Finding the strain along [001] under uniaxial stress at which CaV2O6 (C2/m) reaches a target volume per atom

To find the strain along [001] under uniaxial stress that gives CaV2O6 (C2/m) a volume per atom of 14.544 Å³ (within 0.010 Å³), I ran a series of PBEsol calculations in VASP 6.6.1. Of all the settings one might want, only -1, -0.5, 0, +0.5 and +1 % can actually be computed.

At +1 % the result is 14.694 Å³. Here it helps to recall that stretching a crystal usually gives it more volume. The value is currently too high, so the next run uses +0.5 % and gives 14.615 Å³. The linear estimate from the last two runs is about +0.05 %. The nearest setting I can use is 0 %, and it gives 14.542 Å³. That counts as a match for the target, and the search is finished after three runs.